Reaching a chosen density in CuPdSn8 (C222) by adjusting strain along [100] under uniaxial stress

The question here concerns CuPdSn8 (C222): what strain along [100] under uniaxial stress brings its density to 7.569 g/cm³, give or take 0.005 g/cm³? Calculations with MACE-MPA-0, carried out in MACE 0.3.16, provide the answer. The settings available for the runs are limited to -2.4, -1.2, 0, +1.2 and +2.4 %.

A first calculation at 0 % returns 7.545 g/cm³. The result up to this point is too low. It is known that stretching a crystal usually lowers its density, so the setting has to be shifted accordingly, and with -1.2 % the calculation gives 7.567 g/cm³. The result is close enough to the target value of 7.569 g/cm³ to fall within the tolerance, and the search is complete after two runs.